### A crystal with a set formation energy, chosen from crystals of space group Cm that contain tin

This section searches 10 crystals of space group Cm that contain tin for one whose formation energy is 0.1586 eV/atom, within 0.0200 eV/atom. Each candidate is calculated in turn with PET-OMat-S in UPET.

The following table lists the mean nearest-neighbour distance of each candidate, taken from earlier calculations.

\begin{tabular}{lr}
\hline
candidate & mean nearest-neighbour distance (Å) \\
\hline
Si4Ge7Sn3 & 2.47 \\
In2CdSnAsP3 & 2.58 \\
Si7Sn5 & 2.49 \\
SnC & 1.97 \\
Ge2SnPbAs2P2 & 2.58 \\
SiSnC & 2.09 \\
Si3Sn5 & 2.66 \\
Si7Ge4Sn3 & 2.45 \\
GeSn3C2 & 2.30 \\
Si2SnC3 & 1.94 \\
\hline
\end{tabular}

Since earlier results for crystals of space group Cm that contain tin show that those with a larger mean nearest-neighbour distance mostly have a lower formation energy, the mean nearest-neighbour distance of each candidate offered a guide to where its formation energy would lie.

Starting with Ge2SnPbAs2P2, the calculation gives 0.0792 eV/atom.

This is below the target, and Si7Sn5 is chosen next for its smaller mean nearest-neighbour distance of 2.49 Å. It yields 0.1611 eV/atom.

With this, the search has found the crystal it was looking for after two runs.